Using HSE06@PBE in GPAW, we look for the strain along [100] under uniaxial stress that gives Cd2Pb8Te5S5 (Cm) a band gap of 1.25 eV, within 0.01 eV. The crystal structures had been relaxed beforehand with another method, PBE. Calculations are available only at the following settings: -2, -1, 0, +1 and +2 %.

At 0 %, the starting point, the result is 1.20 eV.

That lies below the target, but from one point we cannot yet tell the direction. A second run at −1 % gives 1.15 eV.

A straight line through the last two runs reaches the target at about +1.0 %. The nearest setting available is +1 %, which gives 1.25 eV.

This is close enough to the target, and no further run is needed.